Selection among crystals that contain aluminium by bulk modulus

Which of the 16 crystals that contain aluminium has a bulk modulus of 83.4 GPa, to within 6.0 GPa? Calculations with PET-OMat-S in UPET 0.3.1 answer this, taking one candidate at a time.

Values of formation energy for the candidates, from earlier calculations:

| candidate | structure | formation energy (eV/atom) |
|---|---|---|
| TiAlInP3 | P3m1 | −0.386 |
| GaAlAs2 | Pmn2_1 | −0.402 |
| AlGa2BN4 | R3m | −0.675 |
| Al7Sb2As2P3 | R3m | −0.392 |
| Al2In2SbAs3 | Pm | −0.274 |
| Al4Ni3Ag | P4/mmm | −0.504 |
| Nb6AlPt | P-4m2 | −0.311 |
| Al4NiCuRhRu | Pm | −0.677 |
| Al2Ga2Bi3As | Fmm2 | −0.022 |
| Sc2AlN3 | I4/mmm | −1.625 |
| Al3InCu2 | Fmm2 | −0.055 |
| Al3In3As4P2 | Cm | −0.354 |
| YScAl2N4 | P2/m | −1.397 |
| Al3Ga2As5 | R3m | −0.420 |
| Al2In4As3P3 | Cm | −0.319 |
| TaAl2Co | I4/mmm | −0.093 |

The choice is guided by earlier results for crystals that contain aluminium, in which a higher formation energy was mostly accompanied by a lower bulk modulus.

Run 1: Nb6AlPt, 166.1 GPa. The value is above the target, which calls for a higher formation energy. Al2Ga2Bi3As, at −0.022 eV/atom, gives 41.5 GPa. A linear estimate gives about −0.119 eV/atom for the formation energy required. Among the candidates not yet calculated, TaAl2Co is closest at −0.093 eV/atom. Its result is 138.8 GPa. Too high. Next: Al3InCu2, with a higher formation energy (−0.055 eV/atom). Result: 82.6 GPa. With this result the crystal matches the target of 83.4 GPa within the tolerance, and the search stops.